Finding a target volume per atom among crystals that contain phosphorus

Which of 11 crystals that contain phosphorus has a volume per atom of 14.8 Å³, within 0.4 Å³? The volume per atom is calculated for one candidate at a time, with PBE+U in VASP 6.6.1.

Each candidate comes with a known mean atomic mass:

| candidate | mean atomic mass (u) |
|---|---|
| SrCr2P2O10 (Fddd) | 27.57 |
| Gd2CdP2 (Cmc2_1) | 97.77 |
| Rb2Fe2P2O9 (P-1) | 32.57 |
| KFeP3O9 (R3) | 23.70 |
| Eu2ZnSiP (Cmc2_1) | 85.67 |
| EuCu4P12 (Im-3) | 45.75 |
| EuCu2P4 (Fddd) | 57.56 |
| Sr2VP2O9 (Cc) | 30.87 |
| Ba3V2P4O18 (P-1) | 34.29 |
| MnZnPO5 (C2/c) | 28.91 |
| VCuPO4 (P2_1/c) | 29.92 |

A rule from earlier results applies to crystals that contain phosphorus. Those with a higher mean atomic mass mostly have a larger volume per atom. So the mean atomic mass guides the choice.

1. The first candidate is EuCu4P12. Its volume per atom comes out at 16.2 Å³.
2. Too high. We move to a lower mean atomic mass and pick Ba3V2P4O18 (34.29 u). The result is 14.7 Å³.

The result matches 14.8 Å³ within the tolerance. The search among the crystals stops here.